This workflow looks for the biaxial strain in the (001) plane that brings the density of Pt2SiGe (Pmc2_1) to 12.520 g/cm³, allowing a deviation of 0.010 g/cm³, and answers the question with PBE calculations in VASP. The available settings are -0.5, 0, +0.5 and +1 %, and runs at any other setting are not possible.

The initial run is made at +1 % and returns 12.484 g/cm³. It is known that stretching a crystal usually lowers its density. With the value so far too low, the workflow continues on the side this indicates and calculates +0.5 %, which yields 12.550 g/cm³. The settings +0.5 % and +1 % are neighbours among those available, and the target of 12.520 g/cm³ lies between their results, yet neither result falls within the tolerance. The closest is +0.5 %, with 12.550 g/cm³. A straight line between the two results reaches the target at about +0.73 %.